Which pressure gives Tl3PBr6 (Fm-3m) a band gap of 1.297 eV, within 0.020 eV? Runs with PBE0@PBE in GPAW are carried out until this is settled. All structures were first relaxed with PBE, and the calculations were then performed on them. Calculations can be carried out only at the following settings: 0, 0.5, 1 and 1.5 GPa.

At 0 GPa, the calculation yields 1.766 eV. An initial value above the target, obtained at the limit of the range, left settings on only one side to try. Next was 1 GPa: 1.444 eV. According to a straight line through the last two points, the target lies at roughly 1.46 GPa. At 1.5 GPa, the nearest available setting, the value is 1.305 eV. This agrees with the target of 1.297 eV within the tolerance, which concludes the search after three runs.